For WGePbO6 (P2), we look for the pressure that brings the lattice parameter b to 5.395 Å, to within 0.060 Å, using PET-OMAD-S calculations in UPET. Runs can be done only at 0, 0.5, 1 and 2 GPa, and at no other settings.

First up is 0 GPa, giving 5.499 Å. 1 GPa comes next, because the value is too high and pressure usually shortens the lattice parameters. This run gives 4.933 Å. Since the target falls between the results at 0 GPa and 1 GPa, we try 0.5 GPa, which lies in between. The result is 5.216 Å. The target of 5.395 Å lies between what 0 GPa and 0.5 GPa give, and those two are neighbours, so no setting remains to try. Neither result is within tolerance. The best available is 0 GPa with 5.499 Å, and linear interpolation suggests about 0.18 GPa.